## Search over biaxial strain in the (001) plane for a set volume per atom in Sr2SnPbO6 (C2/m)

We want the biaxial strain in the (001) plane that brings the volume per atom of Sr2SnPbO6 (C2/m) to 15.136 Å³, give or take 0.040 Å³. Calculations with PBE, run in VASP 6.6.1, are used to find it. The set-up allows 0, +1.5, +3 and +4.5 % only, so any answer has to come from one of these.

We begin at 0 %, which gives 14.636 Å³. Current result too low. Physically, stretching a crystal usually gives it more volume. That points towards +1.5 %, which returns 14.893 Å³. The last two runs, joined by a straight line, point to roughly +2.9 %. Running at +3 %, the nearest available, gives 15.163 Å³. That is within the tolerance of the target, so the search stops here after three runs.